To find which of 10 films with (110) faces reaches an ionisation energy of 2.98 eV within 0.08 eV, the candidates are calculated one after another with VASP at the LDA level. Before these calculations, all structures were relaxed using r2SCAN.

Previous calculations have established the band gap for each candidate, and the table that follows gathers these results.

| candidate | crystal structure | film | band gap (eV) |
|---|---|---|---|
| Ca2AuN(110) | Cmcm | 3.4 Å | 0.6 |
| LiGaSe2(110) | I-42d | 10.4 Å | 2.2 |
| HfSnS4(110) | Imma | 10.3 Å | 1.1 |
| ZnCu2GeSe2S2(110) | Pmn2_1 | 10.0 Å | 0.9 |
| Cd2TeSe(110) | Pmn2_1 | 8.0 Å | 0.9 |
| MgZnO2(110) | P4/mmm | 12.7 Å | 1.3 |
| Ba2MgSO6(110) | Fm-3m | 11.0 Å | 1.2 |
| Si3Sn(110) | C2/m | 11.6 Å, H-capped | 1.1 |
| HfSiO4(110) | I4_1/amd | 9.3 Å | 4.4 |
| SrF2(110) | fluorite | 16.3 Å | 5.6 |

The choice of candidates was guided by earlier results for films with (110) faces, in which a larger band gap is mostly accompanied by a higher ionisation energy. HfSnS4(110) is taken as the first candidate and yields 6.42 eV. Because the last value is too high, Ca2AuN(110) is chosen next for its smaller band gap of 0.6 eV, yielding 2.96 eV. This crystal is therefore the one that was sought, and the search ended there.